**Picking a crystal by density from crystals that contain silver**

I look among 10 crystals that contain silver for one with a density of 8.863 g/cm³, to within 0.200 g/cm³. Each candidate is calculated in turn with SCAN in VASP.

The mean atomic mass of each candidate, known before the search:

```
candidate	mean atomic mass (u)
YAgO3 (P6_3cm)	49.0
InAgO2 (R-3m)	63.7
AgBr (CsCl type)	93.9
AgCl (wurtzite)	71.7
AgMo (Cmmm)	101.9
La6Ag2SiGeS14 (P3)	66.6
Ga2Cu3Ag (P3m1)	73.0
InAgS2 (R-3m)	71.7
Ag6SbAsO8 (P23)	60.7
Sc2AlAg (F-43m)	56.2
```

I go by a trend from earlier results for crystals that contain silver: the ones with a higher mean atomic mass mostly also have a higher density.

First candidate: InAgO2. Its density comes out as 7.211 g/cm³.

That is below the target. I move to a higher mean atomic mass and take Ga2Cu3Ag (73.0 u), which gives 8.828 g/cm³.

That is the one. I stop here.